**Finding the right pressure for a chosen density of states near the Fermi level in Fe (fcc)**

At which pressure does the density of states near the Fermi level of Fe (fcc) reach 1.75 states/eV per atom, give or take 0.01 states/eV per atom? Calculations with PW91 in VASP can answer that. The choice is limited to the settings that can actually be calculated, namely 0, 4, 8 and 12 GPa.

The search opens at 8 GPa, with a result of 1.67 states/eV per atom.

Since the result falls short and one run says nothing about the direction, we try 0 GPa, which gives 1.75 states/eV per atom. This meets the target of 1.75 states/eV per atom within the tolerance, so no further runs are needed. In all, the search took two runs.